We search 9 crystals of space group Amm2 for a longitudinal speed of sound of 4.489 km/s within 0.200 km/s, computing one candidate at a time with PET-OMAD-S in UPET 0.3.1. We start from known values. The next table gives the volume per atom of each candidate from earlier work.

```
candidate   volume per atom (Å³)
La2CdGe                     28.3
ZnAl4Ag2Pd                  15.6
K5PS4Cl2                    30.0
RbBC7                       13.7
Ca2GaSb                     26.9
ZrTi2VN2                    12.5
HfTiSi4                     14.9
La2CdPb                     31.7
V2Si3Ge                     12.9
```

For crystals of space group Amm2, previous calculations show that volume per atom and longitudinal speed of sound mostly move in opposite directions. A larger volume per atom thus points to a lower longitudinal speed of sound, and we choose accordingly.

You start with La2CdPb, which gives 2.990 km/s. The value is too low. Next is Ca2GaSb, whose volume per atom of 26.9 Å³ is smaller, and the result is 4.139 km/s. Since the value falls short of the target, ZnAl4Ag2Pd comes next, with a smaller volume per atom of 15.6 Å³. It gives 4.485 km/s. That matches the target of 4.489 km/s, and the search ends after three runs.